We want to know at which pressure the minimum direct gap of GaAlAs2 (P3m1) comes to 1.720 eV, allowing 0.020 eV either way. HSE06 calculations in VASP will tell us. Before these calculations, all structures were relaxed with PBEsol. You can only run the calculation at the following settings: 0, 2, 4 and 8 GPa.

The first run, at 0 GPa, gives 1.581 eV.

Our first run sat at the end of the range of settings, and its value came out too low. Only settings on one side remain, so we try 2 GPa next, which gives 1.723 eV.

This is within the tolerance, so the search ends here.

By interpolation, the setting for exactly 1.720 eV is about 1.96 GPa.